To find the biaxial strain in the (0001) plane that brings the in-plane stress of La2Te2S (R-3m) to 1.67 GPa, within a tolerance of 0.20 GPa, a sequence of rev-vdW-DF2 calculations was run with VASP 6.6.1. Calculations are available only at -3, -1.5, +1.5 and +3 %, so the answer has to be drawn from these settings.

The search begins at +1.5 %, where the result is 0.83 GPa.

The result so far was too low, and since more stretching needs more tensile stress, the next run used +3 %, which gave 1.55 GPa.

The result is therefore close enough to the target, and the search concluded after two runs.